Among 12 single layers, one with a work function of 7.490 eV is sought, within 0.070 eV. The work function comes from PBEsol runs in GPAW 26.7.0, one candidate after the other.

Earlier calculations give the mean nearest-neighbour distance of each candidate:

```
candidate   mean nearest-neighbour distance (Å)
Ge2Sb2Te                                 2.6413
CrS2                                     2.3208
FeCoO4                                   1.8662
Ti2Sn2Se7S                               2.5318
In4Te3S3                                 2.6510
TiFeCl6                                  2.3596
Zr2Sn2Se7S                               2.6324
TaNbTe4                                  2.7709
Ta2SiS2                                  2.4980
ReTe2                                    2.6698
AlSb                                     2.7877
Nb3Se2S4                                 2.4774
```

Earlier results for single layers show that those with a larger mean nearest-neighbour distance mostly have a smaller work function. This guides the choice of candidate.

For ReTe2, the first candidate, the work function comes out as 3.833 eV. That is too low, so the next candidate has a smaller mean nearest-neighbour distance: FeCoO4, at 1.8662 Å. It gives 7.469 eV. This crystal meets the target of 7.490 eV, and the search ends after two runs.